The task is to find the biaxial strain in the (100) plane at which Sr10Si3Ge3 (F222) has a mean nearest-neighbour distance of 3.0927 Å, within 0.0020 Å, using PBEsol in VASP. Calculations are available only at -1.5, 0, +1.5 and +3 %.

A first run at 0 % yields 3.0796 Å.

The value so far is too low. Since stretching a crystal usually moves its atoms apart, the next setting is +1.5 %, which gives 3.0918 Å.

The result is within the tolerance, and no further run is needed.